Using Quantum ESPRESSO with LDA, we calculate the mean nearest-neighbour distance of 11 crystals of space group Pa-3 one at a time until one comes within 0.010 Å of 2.514 Å. Below we list the mean atomic mass, which is already available for all candidates.

```
candidate  mean atomic mass (u)
WS2                          83
FeS2                         40
GeS2                         46
NiAs2                        70
PdSe2                        88
CdTe2                       123
MnS2                         40
PdS2                         57
CdS2                         59
RuSe2                        86
MgO2                         19
```

Earlier results for crystals of space group Pa-3 show that those with a higher mean atomic mass mostly have a larger mean nearest-neighbour distance, which helps guide the choice here. Starting with RuSe2, the calculation gives 2.444 Å. The value falls short, so we move to PdSe2, with a higher mean atomic mass of 88 u, and obtain 2.495 Å. Since the result is below the target, the next candidate should have a higher mean atomic mass. We pick CdTe2 (123 u), which gives 2.825 Å. Where does this leave the search? Judging by the results and the rule used to choose candidates, the wanted mean atomic mass lies between 88 u and 123 u. None of the remaining candidates sits in that window, so the search ends after three runs. The best we found was 2.495 Å for PdSe2.